I used PBEsol in GPAW to find which of 11 films with (001) faces reaches an electron affinity of 6.29 eV. The tolerance was 0.09 eV, and each run covered one candidate. The geometries come from an earlier relaxation with PBE. That is not the method behind the values here. Here is the band gap of each candidate, taken from earlier calculations.

| candidate | crystal structure | film | band gap (eV) |
|---|---|---|---|
| LiInO2(001) | I4_1/amd | 9.5 Å | 0.9 |
| MgTi2O5(001) | Cmcm | 10.1 Å | 2.2 |
| Ba2PbO4(001) | I4/mmm | 20.1 Å | 1.2 |
| ZrGeSO3(001) | – | 11 Å, S at the surface | 1.0 |
| TiO2(001) | P4_2/mnm | 5.9 Å | 2.7 |
| ZnWO4(001) | P2/c | 5.0 Å | 3.6 |
| Rb2KI3(001) | – | 11 Å, Rb at the surface | 3.9 |
| NaBiSe2(001) | Fd-3m | 15.1 Å | 1.3 |
| ZrGeSeO3(001) | – | 11 Å, Se at the surface | 0.2 |
| MgC2(001) | I4/mmm | 8.4 Å | 2.8 |
| GeO2(001) | P4_2/mnm | 4.4 Å | 0.5 |

The choice was guided by earlier results for films with (001) faces. In those, a larger band gap mostly came with a smaller electron affinity.

1. TiO2(001) came first. Its electron affinity is 4.22 eV.
2. That is too low. So the next candidate has a smaller band gap: GeO2(001), at 0.5 eV. It gives 6.34 eV.

So this is the crystal that meets 6.29 eV.